An estimated Vickers hardness of 19.17 GPa, within 0.80 GPa, is sought among 14 crystals that contain tin. Candidates are calculated one after another with PBE in Quantum ESPRESSO.

The following table shows the bulk modulus for each candidate, taken from earlier calculations.

```
candidate          bulk modulus (GPa)
Si10GeSn (Cm)                      79
Si5SnC6 (P3m1)                    192
SnC7 (P-43m)                      266
Si4SnC5 (I-4m2)                   191
SiSn3C4 (P-43m)                   143
SiGeSn2 (R3m)                      50
SiSnC2 (I-42d)                    166
Si3Sn5 (P-43m)                     49
Si5SnC6 (P31m)                    196
Si3SnC4 (P-43m)                   186
SnC (zinc blende)                 122
Si7Sn (I-42m)                      79
SiSn (P-6m2)                       57
SiSn (wurtzite)                    56
```

Earlier results for crystals that contain tin show that those with a higher bulk modulus mostly have a higher estimated Vickers hardness. This trend guided the choice of candidates. First, SnC is tried. It gives an estimated Vickers hardness of 12.75 GPa. This lies below the target. A higher bulk modulus is needed. Si3SnC4 has 186 GPa and gives 22.15 GPa. From the last two results, a linear estimate gives a bulk modulus of about 166 GPa. The next candidate is SiSnC2, with 166 GPa. It gives 19.07 GPa. This is the crystal that was looked for. No further crystals were checked.